The thickness of a film with (10-10) faces at which Ni (hcp) attains a given mean nearest-neighbour distance

The task is to find the thickness of a film with (10-10) faces that brings the mean nearest-neighbour distance of Ni (hcp) to 2.4658 Å, within 0.0010 Å, with SevenNet-l3i5 calculations in SevenNet. Calculations are available only at 6.5, 8.6, 10.8 and 12.9 Å.

A first calculation at 10.8 Å gives 2.4625 Å. The value falls short of the target, and the way to go is not yet known. A run at 12.9 Å gives 2.4657 Å. The result meets the target of 2.4658 Å within the tolerance, so the search stops here.